Goal for Ni (hcp): find the biaxial strain in the (10-10) plane that gives a mean nearest-neighbour distance of 2.399 Å, to within 0.004 Å. Runs are done in CP2K 2026.2 at the LDA level. Runs can be done only at -3, -2, -1 and 0 %.

At 0 % the result is 2.421 Å. Current value too high. As stretching a crystal usually moves its atoms apart, −2 % is the setting to try now. It gives 2.372 Å. Drawing a straight line through the two latest results points to roughly −0.9 %. At −1 %, the nearest setting, the value is 2.397 Å. That is within the tolerance of the target, so the search stops here.

Each run from the steps above appears here in sequence.

```
strain (%)	mean nearest-neighbour distance (Å)
0	2.421
-2	2.372
-1	2.397
```